The question is which of 10 crystals of four elements reaches a transverse speed of sound of 3.456 km/s to within 0.080 km/s. Candidates are calculated one after another with PBEsol in VASP. The volume per atom of each candidate is known from earlier calculations and is listed below.

\begin{tabular}{lr}
\hline
candidate & volume per atom (Å³) \\
\hline
ScGaIn2O6 (P-6m2) & 12.19 \\
NaMg2AlSe4 (I-42m) & 26.16 \\
Mg2SiGeP4 (I-4) & 21.30 \\
Cd4Te2SeS (Cm) & 30.21 \\
SrHfAl2O6 (P4/mmm) & 9.92 \\
Ti4Ni4SiGe3 (P-43m) & 14.42 \\
ZnGaAgSe3 (Cm) & 23.71 \\
Ta2W3CN4 (P-6m2) & 10.44 \\
Al4GaSb2As3 (I-4m2) & 25.22 \\
Sc4Ni3PdSb4 (P-43m) & 18.97 \\
\hline
\end{tabular}

For crystals of four elements, previous results show that the transverse speed of sound is mostly lower where the volume per atom is larger. The next candidate is chosen with this in mind. Candidate 1: ScGaIn2O6. Result: 3.332 km/s. Too low. Moving to a smaller volume per atom, the search takes Ta2W3CN4, whose volume per atom is 10.44 Å³, and obtains 3.404 km/s. This crystal meets the target of 3.456 km/s, which concludes the search after two runs.